This search covers 12 crystals that contain selenium. It seeks a density of states near the Fermi level of 0.306 states/eV per atom (tolerance 0.020 states/eV per atom) and calculates it with rev-vdW-DF2 in VASP for one candidate at a time. For each candidate, the volume per atom from earlier calculations is as follows.

```
candidate   structure  volume per atom (Å³)
Cd2TeSe        P4/mmm                 25.72
TaWSe4           P2/m                 21.14
NbFeSe4          P2/m                 20.32
MoPbSe2S2          Cm                 22.82
Hf2VSe6         P-3m1                 23.16
VSe2              R3m                 19.61
Cd3SnTeSe3       Pmmm                 25.49
VFe2Se4          C2/m                 18.56
Hf2TaSe4S2       P3m1                 22.79
TiPtMoSe6          R3                 21.62
NbRhTe2Se2         Pm                 23.75
Ga4Te5Se         R-3m                 25.87
```

The choice is guided by earlier results for crystals that contain selenium: where the volume per atom is larger, the density of states near the Fermi level is mostly lower.

The first candidate is TaWSe4. Its density of states near the Fermi level comes out at 0.500 states/eV per atom. Above the target. A larger volume per atom is tried with Hf2VSe6 (23.16 Å³), which gives 0.299 states/eV per atom. This is the crystal that was sought, and the search ends.